This study identifies, by calculation, the number of layers required for the ionisation energy of AlCl3 (C2/m) to equal 7.894 eV within 0.007 eV. All runs use PBE+D3(BJ) as implemented in VASP. No settings other than 1, 2, 3 and 5 layers were included in the calculations.

The search begins at 5 layers, where the value is 7.750 eV. Because the first run, performed at the limiting setting, fell short of the target, the search is confined to one side, and 3 layers is evaluated next, yielding 7.779 eV.

The last step went the right way but stopped short of the target, so 2 layers is tried next, returning 7.818 eV. The direction of the last step was correct but its size too small. Continuing to 1 layer gives 7.897 eV. As this matches 7.894 eV within the tolerance, the procedure is complete after four runs.